The aim is to find, among 10 crystals that contain germanium, one whose density equals 4.2 g/cm³ within 0.2 g/cm³. Candidates are calculated one at a time with MACE-MPA-0, using MACE 0.3.16.

The mean atomic mass of each candidate is already known and is listed below.

```
candidate,structure,mean atomic mass (u)
TaInGe2O6,Fm-3m,53.7
HgGeN2,P3m1,75.3
PbGeO3,R32,65.6
ZrGeN2,P4/mmm,48.0
Zr3Ge3N8,R3,43.1
Si4Ge2SnC3,P3m1,41.2
Zn2SiGeSb4,Pc,89.8
Ru6Si2Ge,P-62m,81.7
Si3Ge3N8,P-6,29.6
CeCo2SiGe,I4mm,71.7
```

The choice of candidates follows a trend from earlier results for crystals that contain germanium: a higher mean atomic mass mostly comes with a higher density.

For ZrGeN2, the first candidate, the density comes out as 6.5 g/cm³.

The value is too high. We therefore turn to Si3Ge3N8, whose mean atomic mass is lower at 29.6 u, and obtain 4.2 g/cm³.

This crystal is therefore the one sought, found after two runs.